The aim is to find the pressure at which HfTiO4 (I-4m2) has a volume per atom of 11.8 Å³, within 0.1 Å³. Method: SevenNet-0 in SevenNet 0.13.0. The available settings are 0, 5, 10 and 20 GPa, and no others can be run.

The search starts at 0 GPa, with a result of 13.0 Å³.

10 GPa comes next, because pressure lowers the volume per atom and the value so far is too high. It gives 12.3 Å³.

By a straight line through the last two points, the target lies at about 17.1 GPa. 20 GPa is the nearest setting and gives 11.8 Å³.

Close enough to the target. Search finished after three runs.